The goal is a crystal with a formation energy of -2.0321 eV/atom, within 0.1000 eV/atom. The candidates are 13 crystals of four elements. We compute them one after another with PBEsol in VASP 6.6.1.

The mean atomic mass is already known for every candidate, as listed below.

| candidate | mean atomic mass (u) |
|---|---|
| Y3Sc2Ga3N8 (Cm) | 42.37 |
| Ti5W3Si6Ge2 (Pmm2) | 69.04 |
| Fe2Pt2SnSb (R3m) | 123.72 |
| In4B2AsP5 (Cm) | 59.22 |
| Ti2AlGaO6 (R3) | 28.84 |
| Pb6Te3Se2S (C2/m) | 151.33 |
| TiCrCN (R3m) | 31.47 |
| CaTi2SnO6 (P4mm) | 35.05 |
| Zn4SiSnO8 (I-4) | 38.31 |
| ScNi2Se3F (P-6m2) | 59.75 |
| Na2CdSnSe4 (C2/m) | 74.12 |
| SrMoSnO6 (P312) | 44.25 |
| ScAlIn2N4 (P2/m) | 44.70 |

In earlier results for crystals of four elements, a higher mean atomic mass usually accompanies a higher formation energy. Candidates are chosen with this in mind.

1. The first candidate is In4B2AsP5. Its formation energy comes out as -0.0668 eV/atom.
2. The value lies above the target, so we move to a lower mean atomic mass. TiCrCN has 31.47 u and gives -0.8352 eV/atom.
3. Since the value is above the target, we try Ti2AlGaO6, with a lower mean atomic mass of 28.84 u. This gives -2.6574 eV/atom.

The search ends without a match. The results so far and the search rule place the wanted crystal at a mean atomic mass between 28.84 u and 31.47 u. No untried candidate has a mean atomic mass in that range. The closest result was that of Ti2AlGaO6, at -2.6574 eV/atom.